Screening crystals that contain tungsten for a given mean nearest-neighbour distance

Among 11 crystals that contain tungsten, which has a mean nearest-neighbour distance of 2.584 Å, within 0.040 Å? To find out, we calculated the mean nearest-neighbour distance of one candidate at a time with PET-OMat-S in UPET.

For all candidates, the mean atomic mass is already known. The values are given in the following table.

| candidate | structure | mean atomic mass (u) |
|---|---|---|
| TaW7 | C2/m | 183.48 |
| TaW4 | Fmmm | 183.26 |
| AlWAs | I4mm | 95.25 |
| WMoTeO9 | P2/m | 45.95 |
| Ru12WMo3 | Pmm2 | 105.28 |
| Zr2W3N5 | R-3m | 80.40 |
| WP2O8 | Pnnm | 33.98 |
| ZrNbW2N4 | Pmm2 | 75.98 |
| Ta2Nb2WSi5 | R-3m | 87.20 |
| Zr2WSiO8 | R3m | 43.53 |
| W5Ge3 | P6_3/mcm | 142.14 |

Earlier results for crystals that contain tungsten show that those with a higher mean atomic mass mostly have a larger mean nearest-neighbour distance. We use this to guide the choice of candidates.

The first candidate is WP2O8, whose mean nearest-neighbour distance comes out as 1.574 Å. This is below the target, so we turned to W5Ge3, whose mean atomic mass of 142.14 u is higher. Its result is 2.586 Å. This crystal is the one we were looking for, and the search ends here.